### The in-plane stress of SiSn7 (P3m1) as a function of biaxial strain in the (0001) plane

We seek the biaxial strain in the (0001) plane that brings the in-plane stress of SiSn7 (P3m1) to −0.479 GPa. The tolerance is 0.090 GPa. Calculations use SevenNet-0 in SevenNet. Calculations are available only at -1.5, -0.75, +0.75 and +1.5 %.

Run one uses +1.5 % and gives 0.895 GPa. So far the value is too high. The next setting is −0.75 %, chosen because more stretching needs more tensile stress. It gives −0.461 GPa. It matches the target of −0.479 GPa within the tolerance. No further runs are needed.